## A search of crystals of space group R-3 for a given volume per atom

Which of the 11 crystals of space group R-3 has a volume per atom of 11.70 Å³? A result within 0.40 Å³ is accepted, and the volume per atom is obtained for each candidate separately from PBE calculations in VASP. The mean atomic mass of each candidate is already known and is listed below.

\begin{tabular}{lr}
\hline
candidate & mean atomic mass (u) \\
\hline
LiCoPO4 & 23.0 \\
Li8ZrO6 & 16.2 \\
MgTiO3 & 24.0 \\
LaIrPb2O6 & 84.2 \\
MgCu2Si2O6 & 27.6 \\
Al7CCl12 & 31.3 \\
GaIn3O6 & 51.0 \\
Co3NiSb6As6 & 88.5 \\
LiAsO3 & 26.0 \\
Ti8O13 & 28.1 \\
KSbN2O8 & 26.4 \\
\hline
\end{tabular}

Earlier results for crystals of space group R-3 show that those with a higher mean atomic mass mostly have a larger volume per atom. This is used to guide the choice of the next candidate.

The search is begun with LaIrPb2O6, for which 15.49 Å³ is obtained.

A value above the target calls for a crystal with a lower mean atomic mass. The choice falls on GaIn3O6 (51.0 u), which yields 12.97 Å³.

A straight-line estimate gives a mean atomic mass of approximately 34.3 u for the target. Of the candidates left, Al7CCl12 lies nearest, at 31.3 u, and a value of 22.09 Å³ is found.

The result for Al7CCl12 has moved away from the target, contrary to the rule of thumb, so the mean atomic mass is evidently not all that matters. The search is nevertheless continued. A value above the target calls for a crystal with a lower mean atomic mass. The choice falls on LiCoPO4 (23.0 u), which yields 11.47 Å³.

The search is concluded here, as this crystal gives the required value.